Search among crystals of three elements for a target Debye temperature

Aim of this series: pick out, from 12 crystals of three elements, a crystal with a Debye temperature of 238 K within 20 K, calculating one candidate at a time with PET-OMat-S in UPET 0.3.1.

Earlier calculations had given the volume per atom for every candidate. These values are listed below.

| candidate | structure | volume per atom (Å³) |
|---|---|---|
| Co3RhRu | Cm | 12.0 |
| Al3CuAg | P3m1 | 16.6 |
| GaBP2 | I2_12_12_1 | 15.8 |
| LiInS2 | I-42d | 23.3 |
| Co2Sn3Pb | Fmm2 | 19.3 |
| MgSiO3 | R-3 | 9.1 |
| MgZn4S5 | R3m | 20.8 |
| HgCdTe2 | P-4m2 | 36.7 |
| Zn2HgS3 | I-4m2 | 22.3 |
| HfTiN2 | P4/mmm | 10.8 |
| GePb3S4 | P4/mmm | 25.5 |
| Be3CoO4 | I-42m | 8.2 |

The next candidate was chosen using earlier results for crystals of three elements, in which a larger volume per atom mostly came with a lower Debye temperature. A first calculation on Al3CuAg gave a Debye temperature of 267 K. Since the value was too high, the next candidate needed a larger volume per atom. MgZn4S5, at 20.8 Å³, was run and gave 353 K. The result for MgZn4S5 moved away from the target, against the rule of thumb, so the volume per atom was not all that counted. The search went on. To bring the value down toward the target, a larger volume per atom was tried: GePb3S4, at 25.5 Å³, which gave 227 K. Its result lay within the tolerance, so this was the crystal looked for. The search ended after three runs.